**Tuning the density of AgF2 (Pbca) through the biaxial strain in the (001) plane**

To find the biaxial strain in the (001) plane at which AgF2 (Pbca) attains a density of 5.61 g/cm³, within 0.01 g/cm³, we performed a series of rev-vdW-DF2 calculations with Quantum ESPRESSO. Since runs are possible only at 0, +1, +2 and +3 %, the answer is restricted to these values.

The first calculation, at +2 %, gives 5.65 g/cm³.

It is known that stretching a crystal usually lowers its density. As the current result was too high, this pointed to +3 % as the next setting, and the run there gave 5.61 g/cm³. This value lies within the tolerance, so the search was complete after two runs.